## Which of the crystals that contain vanadium meets a set mean nearest-neighbour distance

Among 12 crystals that contain vanadium, one with a mean nearest-neighbour distance of 2.20 Å, within 0.02 Å, was sought. Candidates were calculated one after another with r2SCAN in VASP. The table below gives the known mean atomic mass of every candidate.

| candidate | structure | mean atomic mass (u) |
|---|---|---|
| Ti2VWO8 | Cmmm | 38 |
| V3W2MoSi3 | I4mm | 78 |
| TiVN2 | C2/m | 32 |
| Zr2HfVN4 | C2/m | 58 |
| VFeP | half-Heusler | 46 |
| MgVO3 | cubic perovskite | 25 |
| V2Pd4Si3 | Amm2 | 68 |
| SrVO3 | cubic perovskite | 37 |
| LiLaV2O7 | I-4m2 | 33 |
| VIrSi2 | Pmc2_1 | 75 |
| VPb2O4 | I4/mmm | 76 |
| LuVO4 | I4_1/a | 48 |

The choice of candidates followed a trend seen in earlier results for crystals that contain vanadium: where the mean atomic mass was higher, the mean nearest-neighbour distance was mostly larger as well.

Candidate 1, SrVO3, gave a mean nearest-neighbour distance of 2.08 Å. Too low. A higher mean atomic mass was sought, and LuVO4, at 48 u, gave 1.82 Å. LuVO4 did not follow the rule of thumb: its result moved away from the target. Factors besides the mean atomic mass played a part, and further candidates were calculated. Since the value fell short of the target, V3W2MoSi3 was chosen for its higher mean atomic mass of 78 u. Its result was 2.61 Å. A straight line through the last two results put the target at a mean atomic mass of about 62 u. Of the remaining candidates, Zr2HfVN4 came nearest (58 u) and gave 2.21 Å. It matched 2.20 Å within the tolerance, which identified it as the crystal looked for. The search took four runs.